We seek the biaxial strain in the (0001) plane at which AlGa2InO6 (R3) attains a mean nearest-neighbour distance of 1.943 Å to within 0.001 Å, determining it through PBE calculations in VASP. Only the settings -3, -2, -1 and 0 % are accessible to the calculations, which restricts the comparison to these points.

Starting at -3 %, one obtains 1.924 Å. The result so far was too low, and since stretching a crystal usually moves its atoms apart, the next run used -2 %, which gave 1.933 Å.

A linear estimate based on the two latest runs gives roughly -0.9 %, and the calculation at the closest available setting, -1 %, returns 1.943 Å. The result is therefore close enough to the target, and the search concluded after three runs.